Out of 9 crystals that contain niobium, which has a maximum zone-centre phonon frequency without LO shift of 642.0 cm⁻¹, within 20.0 cm⁻¹? I computed candidates one after another with PET-OMAD-S in UPET.

Previous calculations provide the mean nearest-neighbour distance for each candidate, listed below.

```
candidate   structure  mean nearest-neighbour distance (Å)
Ta3Nb2C5          R3m                               2.1131
Nb7MoN8          Pmmm                               2.1728
NbGaO4           P2/c                               1.9194
NbWMo2Si8       I-4m2                               2.6120
TaNbW2S8           Pm                               2.3873
ZrHfNbN3         Imm2                               2.2139
HfNb2           P-3m1                               2.8374
Ti2NbCN2         I4mm                               2.0980
Nb3AlPtMo3         R3                               2.5539
```

Earlier results for crystals that contain niobium show that a larger mean nearest-neighbour distance mostly goes with a lower maximum zone-centre phonon frequency without LO shift, which guides the choice here. Starting with ZrHfNbN3: 555.9 cm⁻¹. Too low. A smaller mean nearest-neighbour distance should help, so the next candidate is Ti2NbCN2, with a mean nearest-neighbour distance of 2.0980 Å. It gives 691.8 cm⁻¹. By a linear estimate the target needs a mean nearest-neighbour distance of about 2.1405 Å. I ran Ta3Nb2C5 (2.1131 Å), the nearest remaining, and got 682.8 cm⁻¹. Above the target. A larger mean nearest-neighbour distance is tried with Nb7MoN8 (2.1728 Å), which gives 610.1 cm⁻¹. Result: nothing found. To reach 642.0 cm⁻¹, the crystal would need a mean nearest-neighbour distance in the range 2.1131 Å to 2.1728 Å, judging by the runs so far and the search rule. None of the candidates not yet tried lies there. The closest was Nb7MoN8, with 610.1 cm⁻¹.